# The volume per atom of crystals with the fluorite structure: locating a target value

This example searches among 16 crystals with the fluorite structure. The goal is a volume per atom of 7.3 Å³, within 0.6 Å³. Each run calculates one candidate with r2SCAN in the unnamed plane-wave code. For every candidate we already know the mean atomic mass. The table gives it.

| candidate | mean atomic mass (u) |
|---|---|
| TiO2 | 26.6 |
| IrSn2 | 143.2 |
| AuSn2 | 144.8 |
| LuH2 | 59.0 |
| SiGe2 | 57.8 |
| TiH2 | 16.6 |
| YH2 | 30.3 |
| LaH2 | 47.0 |
| PrO2 | 57.6 |
| LiGa2 | 48.8 |
| ZrSe2 | 83.1 |
| SrF2 | 41.9 |
| GaSn2 | 102.4 |
| PtSi2 | 83.8 |
| CaSi2 | 32.1 |
| CaO2 | 24.0 |

Among crystals with the fluorite structure, a higher mean atomic mass mostly goes with a larger volume per atom. This is known from earlier results, and it guides our choice.

1. Start with CaSi2. Its volume per atom is 24.1 Å³.
2. The value exceeds the target. Next is TiH2, with a lower mean atomic mass, namely 16.6 u. The calculation gives 7.1 Å³.

Done. TiH2 gives 7.1 Å³, which meets the target of 7.3 Å³.